This section looks for one among 13 crystals of three elements with a volume per atom of 18.24 Å³, within 0.70 Å³. Candidates are calculated one at a time with PBEsol in VASP 6.6.1.

For each candidate, the known mean atomic mass is listed below.

| candidate | structure | mean atomic mass (u) |
|---|---|---|
| LuSc3N | Pm-3m | 64.77 |
| NiBiO3 | P4mm | 63.13 |
| AgPdSn8 | C222 | 116.40 |
| Nb3CoS6 | P6_322 | 53.00 |
| Si7Sn3C2 | Cm | 48.06 |
| MnCdTe2 | R3m | 105.64 |
| AlMoB3 | Cm | 31.07 |
| Si14GeC | P3m1 | 29.86 |
| Cu3BiP | P-6m2 | 86.12 |
| Na2PdH2 | I4/mmm | 30.88 |
| AlHO2 | Pa-3 | 15.00 |
| Al4AsP3 | Pm | 34.47 |
| RbMnP | P4/nmm | 57.13 |

Earlier results for crystals of three elements show that those with a higher mean atomic mass mostly have a larger volume per atom. This guides the choice.

The first candidate is AlMoB3. Its volume per atom comes out as 10.10 Å³. The value is too low. So the search moves to a higher mean atomic mass. The next candidate is LuSc3N (64.77 u), which gives 18.91 Å³. This crystal fits. Two runs were made in all.